Finding the biaxial strain in the (100) plane at which SnO2 (I4_1/amd) has the desired electronic permittivity

Calculations with PBEsol, run in VASP 6.6.1, are used to find the biaxial strain in the (100) plane that gives SnO2 (I4_1/amd) an electronic permittivity of 4.08 within 0.01. Only the settings -4.5, -3, -1.5 and 0 % are available for runs.

A first run is made at 0 %. It gives 4.18. Since the first run was made at an extreme setting and returned a value that was too high, the search can continue in one direction only. The next run used -3 % and gave 4.00.

The last two runs, joined by a straight line, point to about -1.7 %. At -1.5 %, the nearest setting available, the result is 4.08. This is within the tolerance, and the search ends here.